Which pressure brings the mean nearest-neighbour distance of BaAlGeH (P3m1) to 2.1314 Å, give or take 0.0020 Å? Runs with PBEsol in VASP 6.6.1 settle it. The available runs cover 0, 2, 4 and 8 GPa and nothing in between.

The first run, at 8 GPa, gives 2.1048 Å. The value so far is too low. Since pressure usually brings the atoms closer together, the next setting to try is 2 GPa, which gives 2.1324 Å. This result falls inside the tolerance, and the search stops here.